For Co2NiMo2Si4 (P3m1), the question is which biaxial strain in the (0001) plane gives a strain normal to the plane of -2.273 %, with a tolerance of 0.400 %. The runs use PBEsol in VASP. Calculations are available only at -3, -1.5, +1.5 and +3 %.

The first run, at +1.5 %, gives -1.428 %. The value found up to this point is too high. A crystal that is stretched in a plane usually gets thinner across it, so the search moves to +3 %, where the result is -3.289 %. No available setting meets the target of -2.273 %. Its value lies between the results for the neighbouring settings +1.5 % and +3 %, but both miss the tolerance. The nearest is +1.5 %, at -1.428 %, and a linear interpolation places the target at about +2.2 %.